# The formation energy of crystals that contain tantalum and the search for a given value

Using r2SCAN in the unnamed plane-wave code, I calculated the formation energy for one candidate at a time, to find which of 8 crystals that contain tantalum reaches -1.472 eV/atom within 0.100 eV/atom.

The following table gives the volume per atom of the candidates, taken from earlier calculations.

```
candidate  structure  volume per atom (Å³)
ZrTa8Nb          P-1                18.484
TaNbN2            Pc                10.821
Ti2Ta3        I4/mmm                17.599
TaVSi2As2       P4mm                15.178
Ta3NbSi2        Fmm2                16.082
TiTaRu2      Heusler                15.072
TiTaO4        I4_1md                11.330
MgTa2O6         C2/m                12.360
```

Among crystals that contain tantalum, a larger volume per atom has mostly gone together with a higher formation energy in earlier results, and this guided the search.

I began with TiTaRu2, whose formation energy came out as -0.614 eV/atom. Since this exceeds the target, I turned to a crystal with a smaller volume per atom, namely TiTaO4 (11.330 Å³), and obtained -3.149 eV/atom. The result being too low, the next candidate was MgTa2O6, which has a larger volume per atom (12.360 Å³). It gave -3.049 eV/atom. I regret that the search ended without finding a crystal that meets the requirement. By the rule that guided it and by the results obtained, the volume per atom of the wanted crystal should fall between 12.360 Å³ and 15.072 Å³. No untried candidate lies in that interval. Of all the crystals computed, TiTaRu2 came closest, with -0.614 eV/atom.